Calculations with PBEsol in VASP are used to find out which share of In replaced by Ga brings the band gap of In2O3 (R-3c) to 1.135 eV, to within 0.080 eV. Calculations can only be carried out at the following settings: 0, 25, 50, 75 and 100 %.

At 50 %, the first calculation gives 1.671 eV. Because the result is too high and the direction is not yet known, a second run is made at 75 %. This gives 2.096 eV.

Drawing a straight line through the last two results puts the target at about 18 %. The closest available setting is 25 %, and there the value is 1.315 eV. This moved in the right direction, but not by enough. A run further on, at 0 %, gives 1.086 eV. This meets the target of 1.135 eV within the tolerance, and the search ends.